The task: find the biaxial strain in the (001) plane that gives ZnSe (zinc blende) a band gap of 2.811 eV, within 0.010 eV. We use mBJ in VASP. Before these calculations, the crystal structures were relaxed with PBEsol. The available runs use 0, +0.75, +1.5 and +2.25 %, and nothing lies in between.

The search begins at 0 %, which gives 2.869 eV. The search starts at the end of the available range, but the value there is too high. As a result, every remaining candidate lies on one side, and +1.5 % comes next. It yields 2.741 eV. A linear estimate gives about +0.68 %. Since +0.75 % is the nearest available setting, we run it and get 2.805 eV. The result falls within the tolerance, which completes the search.